The task is to find, among 17 crystals that contain selenium, a crystal with a band gap of 1.26 eV, within 0.10 eV. The band gap is computed for one candidate after another, using PBEsol in FLEUR MaX-R8.1. The crystal structures were relaxed beforehand with r2SCAN.

The mean atomic mass of each candidate is already known. It is listed below.

| candidate | structure | mean atomic mass (u) |
|---|---|---|
| MgSe | P4_2/mnm | 52 |
| Ca3ZnSe4 | Pm-3m | 63 |
| GaIn2Te2Se | Immm | 106 |
| Cu2HgSiSe2S2 | Fmm2 | 72 |
| CdPbTeSe | P3m1 | 132 |
| SrGeSe3 | cubic perovskite | 79 |
| Li2MgSnSe2S2 | Pc | 47 |
| Al3CuP2Se2 | P-4m2 | 46 |
| CaY2Se4 | spinel | 76 |
| GaCuSiSe4 | I-4 | 68 |
| CaY4CdSe8 | F-43m | 81 |
| Pb3Se2S | P-3m1 | 135 |
| Ga2TeSeS | Cc | 76 |
| Hg4TeSeS2 | Cm | 134 |
| Pb2SeS | R-3m | 131 |
| Li2Se | antifluorite | 31 |
| Cd2TeSe | R-3m | 108 |

Earlier results for crystals that contain selenium show a trend. Those with a higher mean atomic mass mostly have a smaller band gap. We use this to guide the choice.

A first calculation for Hg4TeSeS2 yields a band gap of 0.00 eV.

That value is too low. A lower mean atomic mass should help, so we try CaY4CdSe8 (81 u). The result is 1.19 eV.

This lies within the tolerance. The search therefore stops at this crystal.